The task is to find the biaxial strain in the (100) plane at which Mo4SeS7 (Cm) has a density of 5.303 g/cm³, to within 0.010 g/cm³. Calculations with r2SCAN+D3(BJ), performed in VASP 6.6.1, provide the answer. Only the settings -1.6, -0.8, 0, +0.8 and +1.6 % can be used in the calculations.

We begin at -1.6 % and obtain 5.364 g/cm³. The value obtained so far is too high. Since stretching a crystal usually lowers its density, the next run uses -0.8 %, which gives 5.296 g/cm³. This agrees with the target of 5.303 g/cm³ within the tolerance, which concludes the search after two runs. By interpolation, the setting giving exactly 5.303 g/cm³ is about -0.882 %.